### Adjusting the strain along [0001] under uniaxial stress to set the minimum direct gap of TlGeI3 (R3m)

This search aims to find the strain along [0001] under uniaxial stress at which TlGeI3 (R3m) attains a minimum direct gap of 1.69 eV, to within 0.01 eV, using GLLB-SC calculations in GPAW. All structures had previously been relaxed with r2SCAN, a different method from the one used for the properties. Only the settings -0.8, 0, +0.8 and +1.6 % were available for the calculations, and any answer must be drawn from them.

The first run, at 0 %, gives 1.57 eV. This is too low, and a single run does not show which way to go, so a second run is made at +1.6 %. It gives 1.69 eV. That is close enough to the target of 1.69 eV, and the search is complete after two runs.